The question here is at which thickness of a film with (11-20) faces the surface energy of VWN2 (P-6m2) reaches 2.53 J/m², within 0.01 J/m². We answer it with PBE calculations in VASP. The list of possible settings is short: 4.2, 5.7, 7.1 and 8.5 Å. Nothing outside that list can be run.

The first run is at 7.1 Å, and it gives 2.51 J/m². The value is below the target, and one point doesn't show us the direction. A second run at 4.2 Å gives 2.70 J/m². We know the answer lies somewhere between 4.2 Å and 7.1 Å. So we pick 5.7 Å in that range and get 2.54 J/m². Close enough, so no further runs are needed.